Searching over pressure for a target density in SrS (rock salt)

I looked for the pressure at which SrS (rock salt) has a density of 4.16 g/cm³, allowing 0.02 g/cm³ either way, and used PBEsol in SIESTA for every run. The settings are limited to 0, 2, 4, 6 and 8 GPa, so any run has to use one of them.

At 6 GPa, the first run gave 4.05 g/cm³.
The current value is too low. Pressure raises the density, so I chose 8 GPa as the next setting. It gave 4.16 g/cm³.
Since this lies within the tolerance, no further runs were needed. The search took two runs in total.